Finding the biaxial strain in the (001) plane that gives Fe8Co7Ni (P4/mmm) the right strain normal to the plane

This search looks for the biaxial strain in the (001) plane that brings the strain normal to the plane of Fe8Co7Ni (P4/mmm) to -1.21 %, to within 0.10 %, using PBE in VASP. Because runs can only be performed at -1, -0.5, +0.5 and +1 %, the question comes down to choosing among these settings.

To begin with, a run at -1 % gives 1.33 %. It is known that a crystal that is stretched in a plane usually gets thinner across it. Since the value found so far is too high, the search shifts accordingly to +0.5 %, where the result is -0.61 %.

A linear estimate from the last two runs points to roughly +0.96 %, so the next run uses the nearest available setting, +1 %, and yields -1.20 %. This is within the tolerance of the target value, so no further runs are needed.